This search looks for the share of Ga replaced by B that gives GaP (wurtzite) a lattice parameter a of 3.2767 Å ± 0.0300 Å. The runs are made with PBEsol+D3 in GPAW 26.7.0. The available settings are limited to 0, 33.3, 50, 83.3 and 100 %.

The first run, at 33.3 %, gives 3.6199 Å. The value is above the target. With one point the direction is unknown. A second run at 0 % gives 3.8448 Å. The linear estimate from the last two runs is about 84 %. The next run uses the nearest available setting, 83.3 %, and gives 3.2828 Å. This is within the tolerance of the target. The search ends with three runs in total.